A search through crystals that contain zinc for a specific mean nearest-neighbour distance

To find which of 11 crystals that contain zinc has a mean nearest-neighbour distance of 2.0021 Å within 0.0200 Å, I calculated the mean nearest-neighbour distance for one candidate at a time with r2SCAN+D3(BJ)-ATM in the unnamed code. Here are the candidates with their mean atomic mass, which is known beforehand.

| candidate | structure | mean atomic mass (u) |
|---|---|---|
| Zn3CdO4 | P3m1 | 46.6 |
| Zn5Te4Se | R3m | 91.6 |
| Zn8Te2Se3S3 | P3m1 | 69.5 |
| Zn3SeS2 | Cm | 56.5 |
| ZnS | P6_3mc | 48.7 |
| Mg3Zn2O5 | I4/mmm | 28.4 |
| ZnH10C10N2Cl4 | P2_1/c | 13.5 |
| ZnGaAsS | R3m | 60.5 |
| MgZnSnO4 | Imma | 38.9 |
| SrCaZn4P4 | C2/m | 51.3 |
| ZnIn2S4 | P6_3mc | 60.5 |

Among crystals that contain zinc, a higher mean atomic mass has mostly gone together with a larger mean nearest-neighbour distance in earlier results, and we can use that to pick candidates. First up is ZnH10C10N2Cl4, with a mean nearest-neighbour distance of 1.3107 Å. That is too low, so the next candidate should have a higher mean atomic mass: SrCaZn4P4, with 51.3 u. It gives 2.5284 Å. Drawing a straight line through the last two points, the target sits near a mean atomic mass of 35.0 u. The closest remaining crystal is MgZnSnO4, at 38.9 u, which gives 2.0003 Å. So this crystal is the one, found after three runs.